Which of 13 crystals that contain caesium has a band gap of 2.77 eV, within 0.30 eV? The band gap is calculated for one candidate at a time with G0W0@PBE in VASP 6.6.1. The calculations start from structures relaxed beforehand with PBEsol. The candidates and their known mean atomic masses are listed here.

```
candidate   structure  mean atomic mass (u)
Cs2SeBr6        Fm-3m                  91.6
Cs2BaSnI6        P4/m                 128.3
Cs2SnPbI6        P4/m                 135.3
CsNaF2         P4/mmm                  48.5
CsKSnF6          P3m1                  45.0
CsRbF2         P4/mmm                  64.1
Cs2TiCl6        Fm-3m                  58.5
Cs2PtCl4       P4/mmm                  86.1
Cs2Se3         Cmc2_1                 100.5
CsPbI3         P4/mbm                 144.2
Cs2LiAgCl4       P4mm                  65.3
Cs2ClF         P4/mbm                  80.1
CsF         CsCl type                  76.0
```

For crystals that contain caesium, earlier calculations indicate that the band gap is mostly smaller where the mean atomic mass is higher. The selection of candidates follows this trend. The first candidate is CsKSnF6, with a band gap of 9.32 eV. The value lies above the target, so Cs2BaSnI6, whose mean atomic mass of 128.3 u is higher, is calculated next, giving 2.67 eV. That result is within the tolerance, and this crystal is therefore the one sought.